To find the biaxial strain in the (100) plane at which the in-plane stress of GaCuSeS (Cc) is −2.232 GPa, within 0.300 GPa, I ran a series of calculations with RPBE in SIESTA. Bear in mind that the calculations can be set up at -2.4, -1.2, +1.2 and +2.4 % and at no other settings.

I started at +2.4 % and got 2.470 GPa. The value so far was too high, and since more stretching needs more tensile stress, the next setting had to lie on the side that corrects this. I chose −1.2 %, which gave −1.410 GPa. A straight line through the last two runs reaches the target at about −2.0 %, and the nearest setting available is −2.4 %, which gave −2.921 GPa. The search ended without a match. The target of −2.232 GPa lies between the results for the neighbouring settings −2.4 % and −1.2 %, but neither comes within the tolerance. −2.4 % is the closer one, giving −2.921 GPa. Interpolating linearly between the two, the target would be reached at about −1.9 %.